Using VASP with r2SCAN, I searched for the share of Lu replaced by Al at which the lattice parameter c of LuYO3 (P3m1) comes to 6.3563 Å, within 0.0300 Å. Calculations were possible at 0, 33.3, 66.7 and 100 %, and at no other settings.

Starting at 100 % gives 6.4440 Å.
The value from the first run is too high, and that run used the end setting of the range. So the only settings worth trying are on the opposite side. With 33.3 % the result is 5.9894 Å.
Since the target falls between 33.3 % and 100 %, I tried 66.7 % in between and got 6.3507 Å.
Close enough to the target of 6.3563 Å. Done after three runs.
An interpolation between runs puts exactly 6.3563 Å at about 68.7 %.